Question: at which biaxial strain in the (0001) plane does the band gap of GaIn3Se2S2 (R3m) reach 0.748 eV, within 0.020 eV? Calculations with PBE+D3(BJ) in VASP 6.6.1 are used to answer it. Only the following settings can be checked: -1.5, -1, -0.5 and 0 %.

Run 1 was made at 0 % and gave 0.597 eV. The first run used the setting at one end of the range, and its value came out too low. Only settings on one side remain, so −0.5 % is next. It gives 0.696 eV.

Continuing in the same direction to −1.5 % yields 0.880 eV. Drawing a straight line through the last two results puts the target near −0.78 %. At −1 %, the nearest setting available, the result is 0.788 eV. Since the results for −1 % and −0.5 % enclose the target of 0.748 eV and both lie outside the tolerance, no available setting works. Of the two, −1 % is closer, giving 0.788 eV. A straight line between them meets the target near −0.78 %.

The table below gives every run from this memo, in order of execution.

| strain (%) | band gap (eV) |
|---|---|
| 0 | 0.597 |
| −0.5 | 0.696 |
| −1.5 | 0.880 |
| −1 | 0.788 |